### Progress on finding a wanted band gap among crystals that contain aluminium

We search 13 crystals that contain aluminium for one with a band gap of 4.30 eV, within 0.10 eV, and calculate the band gap with G0W0@PBE in VASP 6.6.1 for one candidate at a time. The crystal structures come from an earlier relaxation with PBEsol. The table below lists the mean atomic mass of each candidate, which is already known.

| candidate | structure | mean atomic mass (u) |
|---|---|---|
| Al2GaInP4 | Pm | 45 |
| Al3GaP4 | P-43m | 34 |
| Al2InAsP2 | I-4m2 | 51 |
| Y2AlInN4 | P3m1 | 47 |
| AlGaIn2As2P2 | Pmm2 | 67 |
| AlGaIn2P4 | P-4m2 | 56 |
| Al3InSbAs3 | Cm | 68 |
| Sc2AlInN4 | P4/mmm | 36 |
| AlGa2P3 | P3m1 | 43 |
| Al2GaSbP2 | Cm | 51 |
| GaAlN2 | Pmn2_1 | 31 |
| Al2O3 | R-3 | 20 |
| ScAl2InN4 | I-4 | 34 |

The search relies on earlier results for crystals that contain aluminium, in which a higher mean atomic mass mostly comes with a smaller band gap.

The first candidate is Al3GaP4, and its band gap comes out at 2.20 eV.

The last value lies below the target, so the next candidate needs a lower mean atomic mass. We choose Al2O3 (20 u), which gives 8.49 eV.

By linear estimate from the last two results, the target lies near a mean atomic mass of 29 u. The closest remaining candidate, GaAlN2 at 31 u, gives 4.37 eV.

This crystal meets the criterion, and the search closes.